Among 11 crystals that contain silicon, we look for one with a minimum direct gap of 2.010 eV, to within 0.200 eV. Each candidate is calculated in turn, with LDA in CP2K 2026.2. The geometries come from an earlier relaxation with PBE.

Each candidate's mean atomic mass is known in advance, and the table lists it.

```
candidate    structure  mean atomic mass (u)
Si2Ge             C2/m                  42.9
Si2GeN4             Cc                  26.4
SiO2                Cc                  20.0
Si5GeN8           R-3m                  23.2
Si2GeSnO8         Cmm2                  31.3
SiGeO4              C2                  27.5
Zr3Si5C8          P3m1                  31.9
Si6GeC7          I-4m2                  23.2
SiGe       zinc blende                  50.4
SiO2            Pna2_1                  20.0
MgSiN2          Pna2_1                  20.1
```

We can use a trend from earlier results. For crystals that contain silicon, the minimum direct gap is mostly smaller where the mean atomic mass is higher. We begin with Si2Ge, which gives 0.360 eV. The value is too low. Going to a lower mean atomic mass, the next candidate is Zr3Si5C8 at 31.9 u, giving 0.755 eV. Too low, so we move to a lower mean atomic mass and try Si2GeN4 (26.4 u), which gives 3.383 eV. By a linear estimate, the target should sit at a mean atomic mass near 29.3 u. So we try SiGeO4, whose mean atomic mass of 27.5 u is closest, and obtain 4.186 eV. SiGeO4 does not follow the rule of thumb, as its result lies further from the target. So the mean atomic mass alone does not settle it, and we continue. Since the result is above the target, we pick Si2GeSnO8, with a higher mean atomic mass of 31.3 u. Result: 1.890 eV. So this is the crystal we wanted, and the search ends here.